The biaxial strain in the (0001) plane is sought at which FeCo6 (R-3m) has a mean nearest-neighbour distance of 2.4477 Å (tolerance 0.0005 Å). Runs are done with PBEsol in the unnamed plane-wave code. The available settings are limited to -0.75, 0, +0.75 and +1.5 %, and no runs are possible in between.

The initial calculation is made at +1.5 % and returns 2.4494 Å. The result so far is too high, and stretching a crystal usually moves its atoms apart. On that basis the search continues with +0.75 %, which returns 2.4476 Å. That meets the target of 2.4477 Å within the set tolerance, so no further runs are needed. An interpolation between the runs places exactly 2.4477 Å at about +0.792 %.